Finding the biaxial strain in the (0001) plane that gives VMoS4 (P-6m2) a chosen maximum atomic spin moment

Using PBE+D3(BJ) in VASP, we look for the biaxial strain in the (0001) plane that brings the maximum atomic spin moment of VMoS4 (P-6m2) to 0.66 μB, within 0.01 μB. The runs can only be made at the following settings: -2.4, -1.6, -0.8 and 0 %.

The search begins with a run at 0 %, which gives 0.71 μB. The first run was made at an extreme setting, and the result was above the target. This leaves settings on one side only. We therefore try −1.6 % next and obtain 0.63 μB.

A linear estimate from the last two runs puts the target near −1.00 %. The nearest setting we can use is −0.8 %. It gives 0.68 μB. Here the search stops without success. The results for the neighbouring settings −1.6 % and −0.8 % fall on opposite sides of 0.66 μB, and both miss the tolerance. The closer one is −0.8 %, at 0.68 μB. A straight-line estimate between them gives about −1.12 %.